At which strain along [001] under uniaxial stress does the minimum direct gap of Na2Zn2SeC (P4mm) reach 1.30 eV, within 0.01 eV? HSE06@PBE calculations in GPAW answer this. Before the property calculations, each structure was relaxed with PBEsol. Runs can be done only at -2.4, -1.2, 0, +1.2 and +2.4 %.

Starting point: 0 %, giving 1.33 eV. That is too high, and one run does not show which way to go, so a second run follows at +1.2 %: 1.30 eV. That meets the target 1.30 eV within the tolerance. Search complete after two runs.